Which of 11 crystals that contain fluorine has a Debye temperature of 362.93 K, within 9.00 K? The Debye temperature is calculated for one candidate at a time, with PBEsol in the unnamed code.

The candidates and their known mean atomic masses are listed below.

```
candidate	mean atomic mass (u)
Cs2LiGaH5F (Cm)	36.7
CsSnF3 (cubic perovskite)	61.7
Na4CuPdF8 (P-1)	29.6
Cs2PtClF5 (I4mm)	65.7
RbZnF3 (cubic perovskite)	41.6
SrPb2F6 (P-3m1)	68.4
Cs3KF4 (Pm-3m)	64.2
MnFeF6 (R-3)	28.1
MnF2 (rutile)	31.0
Cs2PtCl5F (I4mm)	73.0
CsK3F4 (Pm-3m)	40.8
```

Earlier results for crystals that contain fluorine show a trend. Those with a higher mean atomic mass mostly have a lower Debye temperature. We use this to guide the choice.

1. Cs2PtCl5F is the first candidate. It gives 134.19 K.
2. This is under the target. Next is MnFeF6, with a lower mean atomic mass of 28.1 u. The result is 360.87 K.

The result for MnFeF6 is 360.87 K, which meets the target of 362.93 K. The search needed two runs.